Calculations with AK13 in VASP are used to search 11 crystals that contain gallium for one with a band gap of 1.20 eV, within 0.08 eV. Only one candidate is calculated at a time. The geometries were taken from an earlier relaxation carried out with r2SCAN. The following table gives the known mean atomic mass of every candidate.

| candidate | mean atomic mass (u) |
|---|---|
| ScAl2GaN4 (P2/m) | 28 |
| Ga2S3 (Cc) | 47 |
| AlGa3InAs5 (R3m) | 73 |
| AlGa3InSb5 (R3m) | 96 |
| AlGa3InN5 (R3m) | 42 |
| Ga3B2P5 (R3m) | 39 |
| AlGa2As2P (Imm2) | 58 |
| AlGaIn2N4 (R3m) | 48 |
| Ga3B2As5 (R3m) | 61 |
| AlGaIn2As4 (R3m) | 78 |
| AlGa3InP5 (R3m) | 51 |

Earlier results for crystals that contain gallium show that those with a higher mean atomic mass mostly have a smaller band gap. This is used to guide the choice of the next candidate. A first calculation is made for AlGa3InN5, giving 1.47 eV. A value above the target calls for a crystal with a higher mean atomic mass. The choice falls on AlGaIn2N4 (48 u), which yields 1.19 eV. This crystal meets the target within the tolerance, and no further candidates are examined after two runs.